I sought, among 10 crystals of space group C2/c, a crystal with a band gap of 1.97 eV within 0.20 eV. The band gap was computed with HSE06 in VASP, one candidate at a time. The crystal structures used here had previously been relaxed with r2SCAN. The candidates and their known mean atomic masses are as follows.

\begin{tabular}{lr}
\hline
candidate & mean atomic mass (u) \\
\hline
BaCaPdO3 & 55 \\
Sc2GeO5 & 30 \\
FeSbO2F2 & 41 \\
YScSi2O7 & 27 \\
Sc3GaN4 & 33 \\
YSc2In2N5 & 48 \\
Sc3InN4 & 38 \\
Y3InN4 & 55 \\
CO2 & 15 \\
MgZnGe2O6 & 33 \\
\hline
\end{tabular}

Earlier results for crystals of space group C2/c show that those with a higher mean atomic mass mostly have a smaller band gap. I use this to guide the choice of the next candidate. A first calculation, for Sc2GeO5, gives 6.20 eV. Too high. The next choice is therefore YSc2In2N5, with a higher mean atomic mass of 48 u. Its result is 2.65 eV. The result is above the target. Moving to a higher mean atomic mass, I took BaCaPdO3, at 55 u, which gives 1.88 eV. I stop here, since this crystal meets the target of 1.97 eV.